We seek, among 9 crystals that contain germanium, a crystal whose formation energy equals 0.1313 eV/atom to within 0.0300 eV/atom. Each candidate is computed in turn with PBEsol in VASP.

From earlier calculations, the volume per atom of every candidate is already known and is given in the following table.

| candidate | structure | volume per atom (Å³) |
|---|---|---|
| Si3Ge4Sn8Pb | P3m1 | 28.847 |
| IrMoGe2 | P2_1 | 14.909 |
| Na5InGe2 | P2_1/m | 27.558 |
| CoNi3Si2Ge2 | Pm | 12.360 |
| Ge8Se5S3 | C2/m | 20.623 |
| PtGe3Te2Se2 | C2/m | 21.948 |
| PdIrGe | P6_3/mmc | 14.330 |
| GaPd4Ge | P-6m2 | 14.479 |
| Si2GeSnO8 | Cmm2 | 9.268 |

Within crystals that contain germanium, previous results link a larger volume per atom mostly to a higher formation energy. The next candidate is chosen with this in mind.

1. We begin with Ge8Se5S3, obtaining -0.2600 eV/atom.
2. Since the value is too low, Na5InGe2 is tried next, having a larger volume per atom of 27.558 Å³. It yields -0.0902 eV/atom.
3. A larger volume per atom is needed, and Si3Ge4Sn8Pb (28.847 Å³) is calculated next, returning 0.1728 eV/atom.

Combining the completed calculations with the search criterion places the volume per atom of the sought crystal between 27.558 Å³ and 28.847 Å³. None of the untested candidates lies within this window. Among the crystals computed so far, Si3Ge4Sn8Pb came closest, with 0.1728 eV/atom.